The lattice parameter a of Sb (R-3m) is to be brought to 4.3038 Å, within 0.0020 Å. The required pressure is found by runs with PBEsol, done in VASP. No settings other than 0, 0.5, 1 and 2 GPa can be used for the runs.

At 0 GPa, a first value of 4.3243 Å is obtained. The present value is too high. The side to search is set by a known relation: pressure usually shortens the lattice parameters. Accordingly 1 GPa is used. It yields 4.3038 Å. The tolerance is met, so no further runs are needed.